The target was a band gap of 2.24 eV, within 0.20 eV, among 13 crystals of three elements. Calculations used SCAN in VASP 6.6.1, one candidate at a time. All structures were taken from prior relaxations with PBE.

The mean atomic mass of each candidate was already known and is listed below.

```
candidate     structure  mean atomic mass (u)
Ga3InSb4           Pmm2                101.38
KBrO3               R3m                 33.40
MgSnAs2             R3m                 73.21
ScTaO4             P2_1                 48.32
ZrSiO4             R-3m                 30.55
CdRh2Ge3           Fmm2                 89.35
ZrTiN2             R-3m                 41.78
Li2PdH4          I4/mmm                 17.76
ScInN2           P4/mmm                 46.95
LiAgS      half-Heusler                 48.96
BaLi4N2        I4_1/amd                 27.59
TaNO             P2_1/c                 70.32
SnSiO4             R-3m                 35.13
```

Earlier results for crystals of three elements showed that those with a higher mean atomic mass mostly had a smaller band gap. This trend guided the choice of candidates.

First, LiAgS was calculated. Its band gap came out as 0.87 eV. Since the value fell short of the target, ZrSiO4 was chosen for its lower mean atomic mass of 30.55 u. Its result was 4.32 eV. A straight line through the two latest results set the target near a mean atomic mass of 41.65 u, so ZrTiN2, at 41.78 u, was calculated next. It gave 0.00 eV. A linear estimate from the last two results placed the target near a mean atomic mass of 35.96 u. The closest candidate left was SnSiO4, at 35.13 u, which gave 2.15 eV. With this result inside the tolerance, the crystal was identified and no further candidates were examined. The search used four runs.